Ionisation energy among films that contain silicon

Problem: which of 12 films that contain silicon has an ionisation energy of 6.871 eV, to within 0.100 eV? We calculate the ionisation energy with PBEsol in GPAW, one candidate at a time.

Earlier calculations give the mean nearest-neighbour distance of each candidate, as listed in the table below.

```
candidate       crystal structure                              film  mean nearest-neighbour distance (Å)
Ge2SiN4(010)               P2_1/m                             6.1 Å                                1.737
SiGeAs2O(010)                  Cc                             6.3 Å                                1.998
Si3Ge4C(11-20)               P3m1                             3.7 Å                                2.166
SiCO4(110)                 C222_1                            13.3 Å                                1.398
SiGeN2O(100)                 P2_1                             9.6 Å                                1.692
Al2SiO5(001)                 Cmcm                            13.6 Å                                1.777
SnSiO4(010)                  Cmmm                             9.7 Å                                1.853
SiC(100)                     Ama2                             8.6 Å                                1.726
SiGe2F(001)                     –  10 Å, H-capped, F at the surface                                2.047
SiGe2C(11-20)                P3m1                             8.8 Å                                2.076
NaAlSi(100)                     –            8 Å, Al at the surface                                2.689
Si2GeSnC2(010)                 Cm                             6.9 Å                                1.971
```

What we know from films that contain silicon is that a larger mean nearest-neighbour distance tends to come with a lower ionisation energy. The choice of candidates follows from this. Starting with SiGeAs2O(010), we find an ionisation energy of 5.109 eV. As the value falls short of the target, the next candidate is chosen with a smaller mean nearest-neighbour distance. This is SiGeN2O(100) (1.692 Å), which yields 6.820 eV. This crystal matches the target of 6.871 eV, and the search ends after two runs.